Our task concerns ScTaSbP (P-6m2). We look for the strain along [0001] under uniaxial stress at which its volume per atom is 19.61 Å³, within 0.01 Å³. The calculations use PBEsol and run in VASP. Keep in mind that only a few settings are available. They are -1.2, 0, +1.2 and +2.4 %.

First we try -1.2 %. We obtain 19.51 Å³.

The current value is too low. Here the physics helps, since stretching a crystal usually gives it more volume. The next setting is therefore +1.2 %. It gives 19.61 Å³.

This result is within the tolerance. No more runs are needed.